The aim is to find the biaxial strain in the (0001) plane at which Si3Ge2 (R3m) attains a density of 3.59 g/cm³, to within 0.01 g/cm³. Calculations with PBE in Quantum ESPRESSO provide the answer. We restrict the runs to -2.4, -1.2, 0, +1.2 and +2.4 %, and no intermediate settings are computed.

The search starts at +2.4 %, where the result is 3.39 g/cm³. The current result is too low, and stretching a crystal usually lowers its density. The next run therefore uses 0 % and yields 3.52 g/cm³. From the last two runs, a linear estimate gives about -1.3 %. The nearest setting we can use is -1.2 %, which yields 3.59 g/cm³. This meets the target of 3.59 g/cm³ within the tolerance, so no further runs are needed.